Identification of a crystal of prescribed substitution energy among germanium-doped crystals

Among 11 germanium-doped crystals, the one with a substitution energy of 1.88 eV, within 0.09 eV, was sought. The substitution energy was calculated for one candidate at a time with r2SCAN in VASP 6.6.1. Values of the change in volume per atom, obtained in earlier calculations, are available for all candidates and are listed below.

| candidate | crystal structure | defect | change in volume (%) |
|---|---|---|---|
| NiPdSi | P-62m | Ge-doped, cell of 27 atoms | 0.855 |
| CuAsS | Pnma | Ge-doped, cell of 24 atoms | -0.187 |
| Al3As2P | I-4m2 | Ge-doped, cell of 30 atoms | 0.476 |
| SrBi2O6 | P-31m | Ge-doped, cell of 27 atoms | -3.405 |
| CaMg2Bi2 | P-3m1 | Ge-doped, cell of 30 atoms | -1.788 |
| In3AsP2 | Pmm2 | Ge-doped, cell of 24 atoms | 0.089 |
| AlGa2InP4 | P-42m | Ge-doped, cell of 32 atoms | 1.006 |
| AlGa2AsP2 | P3m1 | Ge-doped, cell of 24 atoms | 0.262 |
| Hf2GaSb3 | P-4m2 | Ge-doped, cell of 24 atoms | 0.085 |
| AlGaSbAs | R3m | Ge-doped, cell of 28 atoms | 0.920 |
| AlInSbN | R3m | Ge-doped, cell of 28 atoms | -2.254 |

The selection was guided by earlier results for germanium-doped crystals, in which a larger change in volume per atom is mostly accompanied by a higher substitution energy.

1. The calculation for Ge-doped NiPdSi, taken first, gave 0.83 eV.
2. This result is too low, so a candidate with a larger change in volume per atom was taken next: Ge-doped AlGa2InP4, with a change in volume per atom of 1.006 %. It gave 1.94 eV.

The search was accordingly concluded, this crystal being the one that was looked for.